### Selecting a crystal from films that contain lithium by its electron affinity

Which of 11 films that contain lithium has an electron affinity of 0.99 eV, within 0.09 eV? I calculate the electron affinity with PBEsol in the unnamed code, one candidate at a time.

I list below the known band gap of the candidates, as obtained in earlier calculations.

| candidate | crystal structure | film | band gap (eV) |
|---|---|---|---|
| Li3PS4(100) | I-42m | 8.3 Å | 2.03 |
| LiNbO3(001) | C2/c | 9.8 Å | 2.79 |
| LiF(110) | rock salt | 21.3 Å | 6.23 |
| NaLiCl2(11-20) | R-3m | 9.4 Å | 4.66 |
| Li2SnN2(11-20) | P-3m1 | 8.1 Å | 0.65 |
| LiCl(110) | rock salt | 8.9 Å | 5.06 |
| Li2NbBiO6(11-20) | R-3 | 10.4 Å | 1.03 |
| NaLi2Sc3N3Cl3(010) | Cm | 5.0 Å | 2.12 |
| Li3Al2GaO6(010) | C2/m | 8.5 Å | 3.43 |
| CaLi2SiO4(100) | I-42m | 5.0 Å | 3.57 |
| Li2MgZrO4(100) | I-4m2 | 6.3 Å | 2.92 |

For films that contain lithium, earlier results link a larger band gap to a lower value of electron affinity in most cases. I pick candidates with this in mind.

The first candidate is Li3PS4(100), with an electron affinity of 3.73 eV.

That is too high, so I take a crystal with a larger band gap next: LiCl(110), whose band gap is 5.06 eV. It gives 1.54 eV.

A linear estimate from the last two results gives a band gap of roughly 5.82 eV. The closest remaining candidate is LiF(110) (6.23 eV), which yields 0.95 eV.

With this crystal the search is complete after three runs.